### Finding the strain along [0001] under uniaxial stress at which Sm2YZn4Cd (R-3m) reaches a target mean nearest-neighbour distance

At which strain along [0001] under uniaxial stress does the mean nearest-neighbour distance of Sm2YZn4Cd (R-3m) come to 2.925 Å, within 0.004 Å? This is determined with LDA in VASP 6.6.1. Calculations are available only at -3, -2, -1 and 0 %.

At 0 %, the first run yields 2.951 Å.

The current value is too high, and stretching a crystal usually moves its atoms apart. Accordingly, -1 % is tried next and yields 2.925 Å. This lies within tolerance, so the search stops after two runs.